The question here is the share of Nb replaced by Sc at which the lattice parameter c of Nb2WMo (P2/m) comes to 5.372 Å, within 0.002 Å. It is answered by calculations with PET-OMat-S in UPET 0.3.1. Calculations can be done at 0, 6.25, 12.5 and 25 % and at no other setting.

The first run, at 12.5 %, gives 5.384 Å. With the value too high and the direction unknown after one run, the next run is at 6.25 %. It yields 5.377 Å. The last two runs, joined by a straight line, point to about 1.8 %. At 0 %, the nearest setting available, the result is 5.372 Å. This is within the tolerance, and the search ends.

The following table gives each of these runs in order of execution.

```
share replaced (%)	c (Å)
12.5	5.384
6.25	5.377
0	5.372
```